We search 11 crystals of two elements for a mean nearest-neighbour distance of 2.053 Å, within 0.040 Å, calculating one candidate at a time with PET-OMat-S in UPET. We already know the mean atomic mass of every candidate, so we list it here:

```
candidate   structure  mean atomic mass (u)
CaLa           P4/mmm                    89
FeNi3            Pmmm                    58
LiHf          WC type                    93
Ge2Sn3         P4/mbm                   100
VN           P6_3/mmc                    32
AlW           WC type                   105
InN         rock salt                    64
Cu3Ag      Cu3Au type                    75
Zn3Ge          I4/mmm                    67
MgHf             R-3m                   101
SrB6            Pm-3m                    22
```

Here the mean atomic mass helps us. For crystals of two elements, earlier results show that a higher mean atomic mass mostly means a larger mean nearest-neighbour distance, so we pick candidates accordingly.

1. We start with AlW, and its mean nearest-neighbour distance comes out at 2.773 Å.
2. That is too high, so we pick a crystal with a lower mean atomic mass: Zn3Ge, at 67 u, which gives 2.847 Å.
3. For Zn3Ge, the value drifts away from the target, which tells us mean atomic mass is not the only thing that counts. We carry on with the search. Since we're above the target, we try SrB6, with its lower mean atomic mass of 22 u. It gives 1.899 Å.
4. A straight line through the last two results puts the target at a mean atomic mass of about 29 u. Of the crystals left, VN comes nearest, at 32 u, and gives 2.061 Å.

That is the one we want, so we stop the search after four runs.